The task here is to find the share of N replaced by O at which Y2Sc3N5 (R-3m) has a lattice parameter a of 3.270 Å, allowing 0.001 Å either way. The calculations use PBEsol in the unnamed code. I can only run the calculation at the following settings: 0, 2.86, 5 and 20 %.

I begin at 0 %, which gives 3.273 Å. My first run used a setting at the end of the range, and its value came out too high. Only settings on one side remain, so I try 2.86 % next, which gives 3.270 Å. That is close enough to the target of 3.270 Å, and I stop after two runs.